The question is which isotropic strain gives SiO2 (rutile) a width of the top valence band of 2.46 eV, within 0.01 eV. It is answered by calculations with PBEsol, carried out in the unnamed plane-wave code. Calculations are available only at the following settings: 0, +0.6, +1.2, +1.8, +2.4 and +3 %.

Starting at +1.2 %, the result is 2.56 eV.

That exceeds the target, but one point alone does not indicate which way to go. A second run at +2.4 % gives 2.45 eV.

This value is acceptable, being within the tolerance, and the search concludes with two runs in all.

Between the runs, interpolation puts exactly 2.46 eV at about +2.291 %.